The task was to find which of 14 crystals of space group P4/nmm has a transverse speed of sound of 3.66 km/s, within 0.10 km/s. The transverse speed of sound was calculated for one candidate at a time with PET-OMAD-S in UPET 0.3.1. The table below records the mean nearest-neighbour distance of each candidate, as obtained in earlier calculations.

<table>
<tr><th>candidate</th><th>mean nearest-neighbour distance (Å)</th></tr>
<tr><td>RbCdSb</td><td>3.1766</td></tr>
<tr><td>NaAgTe</td><td>2.9808</td></tr>
<tr><td>AgMo</td><td>2.6635</td></tr>
<tr><td>YCuAs2</td><td>2.6479</td></tr>
<tr><td>NaGaSi</td><td>2.7529</td></tr>
<tr><td>NbMo</td><td>2.7435</td></tr>
<tr><td>ZrSiS</td><td>2.5861</td></tr>
<tr><td>NaFeAs</td><td>2.5312</td></tr>
<tr><td>ScInN2</td><td>2.2238</td></tr>
<tr><td>CaClF</td><td>2.5314</td></tr>
<tr><td>RbLiS</td><td>2.7768</td></tr>
<tr><td>WSiAs</td><td>2.5585</td></tr>
<tr><td>MgSc2AlAg4</td><td>2.8264</td></tr>
<tr><td>HfTaC2</td><td>2.2277</td></tr>
</table>

Among crystals of space group P4/nmm, earlier data showed mean nearest-neighbour distance and transverse speed of sound mostly moving in opposite directions: a larger mean nearest-neighbour distance usually meant a lower transverse speed of sound. Candidates were picked accordingly.

Run one was done for WSiAs and gave 2.68 km/s.

With the result too low, the search moved to a smaller mean nearest-neighbour distance: ScInN2 (2.2238 Å), which gave 4.14 km/s.

A linear estimate from the last two results placed the target near a mean nearest-neighbour distance of 2.3338 Å. The closest remaining candidate, HfTaC2 at 2.2277 Å, returned 3.50 km/s.

The search was closed after three runs with no crystal found. The guiding rule and the results placed the required mean nearest-neighbour distance between 2.2238 Å and 2.2277 Å. No remaining candidate had a mean nearest-neighbour distance in that interval. The nearest value recorded was 3.50 km/s, for HfTaC2.